### Finding the biaxial strain in the (0001) plane that gives Nb3WTeSe7 (P3m1) the wanted density

The goal is a density of 6.963 g/cm³, within 0.020 g/cm³, for Nb3WTeSe7 (P3m1). The setting to adjust is the biaxial strain in the (0001) plane, and each run uses r2SCAN+D3(BJ) in VASP. The settings that can be run are -1.5, -0.75, 0, +0.75 and +1.5 %, and nothing in between.

The first run, at 0 %, gives 7.084 g/cm³.

So far the result is too high, and it is known that stretching a crystal usually lowers its density. The search therefore continues with +1.5 % and obtains 6.910 g/cm³.

Taking a straight line through the last two points, the target falls at about +1.04 %. Running at the nearest setting, +0.75 %, gives 6.997 g/cm³.

In the end, neither +0.75 % nor +1.5 % gives a result within the tolerance, although 6.963 g/cm³ lies between their results and the two settings are neighbours. The closer one is +0.75 %, at 6.997 g/cm³. A straight line through both results hits the target near +1.04 %.